# Screening crystals that contain boron for density

The target is a density of 10.6 g/cm³, within 0.2 g/cm³, among 14 crystals that contain boron. Each candidate is calculated in turn with SevenNet-l3i5, using SevenNet.

The mean atomic mass of each candidate is already known:

| candidate | structure | mean atomic mass (u) |
|---|---|---|
| Ca3BN3 | P4/mmm | 25 |
| TiFeB2 | Pmn2_1 | 31 |
| AlPd6BBi | P-6 | 98 |
| Al2GaB2N5 | Cm | 22 |
| AlB6Sb7 | R3 | 67 |
| GaInBAs3 | P3m1 | 70 |
| AlIn2BN4 | I-4 | 40 |
| TiMn2B6 | R-3m | 25 |
| Pd2BC2 | I4/mmm | 50 |
| Co2B | I4/mcm | 43 |
| AlB2Sb3 | Imm2 | 69 |
| Al6GaBP8 | F-43m | 31 |
| AlB3N4 | P3m1 | 14 |
| AlIn2BN4 | Pm | 40 |

Earlier results for crystals that contain boron show that those with a higher mean atomic mass mostly have a higher density. This guides the choice among the candidates.

Pd2BC2 comes first. Its density is 7.5 g/cm³. Since the result falls short of the target, AlPd6BBi follows, its mean atomic mass being higher at 98 u. The result is 10.7 g/cm³. This crystal matches the target of 10.6 g/cm³ and is the one that was looked for. The search ends after two runs.